Finding the thickness of a film with (110) faces at which the band gap of AgGaS2 (I-42d) is 1.543 eV, within 0.020 eV, took several PW91 calculations in GPAW, which I describe below. Before these calculations, the structures were relaxed with PBE. The settings open to us are 4.1, 6.1, 8.2 and 10.2 Å, and no other values can be run.

At 4.1 Å, the first calculation came out at 2.416 eV. With the first run at the very end of the range and its value too high, there was just one direction left to go. 6.1 Å came next and gave 1.917 eV. The value moved toward the target without reaching it, so the next run was at 10.2 Å, further in the same direction, and came out at 1.555 eV. Since this lies within the tolerance, the search was complete after three runs.